**Biaxial strain in the (001) plane required for a target minimum direct gap in In2Si2O7 (C2/m)**

Calculations with PBEsol, carried out in VASP, were used to determine the biaxial strain in the (001) plane at which the minimum direct gap of In2Si2O7 (C2/m) equals 2.925 eV within 0.020 eV. The search is restricted to the computed settings, namely -2, -1, 0, +1 and +2 %.

Starting at +1 %, the value obtained is 2.764 eV. Being too low, the result calls for a second run. With no direction known from one run, −1 % is chosen, giving 2.922 eV. The result is close enough to 2.925 eV, so no further runs are needed. The search took two runs.